A chosen mean nearest-neighbour distance for TaNbAsP (Imm2), reached by varying the biaxial strain in the (010) plane

The target for TaNbAsP (Imm2) is a mean nearest-neighbour distance of 2.5192 Å, within 0.0020 Å. The setting to find is the biaxial strain in the (010) plane, and SCAN calculations in GPAW are used for it. Calculations can be done at -3.6, -2.4, -1.2 and 0 % and at no other setting.

Run one is at 0 % and yields 2.5425 Å. We are too high at the moment. Since stretching a crystal usually moves its atoms apart, −1.2 % is the sensible next step. It comes out at 2.5306 Å. A straight line through the last two runs reaches the target at about −2.3 %. The nearest available setting is −2.4 %, which gives 2.5193 Å. Good enough. The search is finished.

All runs described above, in the order they were made:

| strain (%) | mean nearest-neighbour distance (Å) |
|---|---|
| 0 | 2.5425 |
| −1.2 | 2.5306 |
| −2.4 | 2.5193 |